Using VASP with LAK, we calculate the electron affinity of 11 single layers that contain sulfur one at a time, until one reaches 3.31 eV within 0.07 eV. The table below lists the band gap for each candidate, as known from earlier calculations.

| candidate | band gap (eV) |
|---|---|
| AlS | 2.35 |
| HfS2 | 2.05 |
| GaS | 3.01 |
| Bi2S3 | 1.67 |
| Zr2TiSe3S3 | 0.95 |
| SrBiS2F | 1.40 |
| InS | 2.16 |
| Pt2SnSe4S2 | 2.05 |
| GeS2 | 2.12 |
| Sc2Ge2S5 | 1.57 |
| Pt2SnTe2Se2S2 | 1.59 |

The choice is guided by earlier results for single layers that contain sulfur: where the band gap is larger, the electron affinity is mostly smaller. We start with Zr2TiSe3S3, which gives 5.28 eV. Too high. Moving to a larger band gap, we try AlS (2.35 eV) and get 3.29 eV. With this result, the crystal that was looked for is found after two runs.